Notes on biaxial strain in the (001) plane and the target density of GaN (zinc blende)

Goal for GaN (zinc blende): find the biaxial strain in the (001) plane that gives a density of 6.062 g/cm³, to within 0.008 g/cm³. Runs are done in the unnamed code at the r2SCAN level. The available settings are 0, +1, +2 and +3 %, and no others can be run.

The first setting tried is +2 %, which gives 6.007 g/cm³.

So far the value is too low. Known from physics: stretching a crystal usually lowers its density. Next run uses 0 % and gives 6.112 g/cm³.

On a linear estimate the target lies at about +1.0 %. The closest setting that can be run is +1 %: 6.057 g/cm³.

This meets the target of 6.062 g/cm³. Search ends.